### The biaxial strain in the (11-20) plane needed for a target band gap in AlIn3O6 (R3)

Goal: find the biaxial strain in the (11-20) plane that brings the band gap of AlIn3O6 (R3) to 1.610 eV, give or take 0.009 eV. Method: PBEsol, code: VASP 6.6.1. Calculations can be done at 0, +0.5, +1 and +1.5 %, and at no other setting.

At 0 % the result is 1.715 eV.

The first run sat at one end of the available range and came out too high, so only settings on one side remain. The next run uses +1 % and gives 1.634 eV.

The linear estimate from the two latest results is about +1.30 %. At +1.5 %, the nearest available setting, the result is 1.590 eV.

The search ends without a match. The target of 1.610 eV lies between the results for +1 % and +1.5 %, which are neighbouring settings, but neither result is within the tolerance. The closer one is +1.5 %, with 1.590 eV. A straight line between the two results reaches the target at about +1.27 %.

The runs described above are listed below in the order in which they were made.

```
strain (%)  band gap (eV)
0                   1.715
1                   1.634
1.5                 1.590
```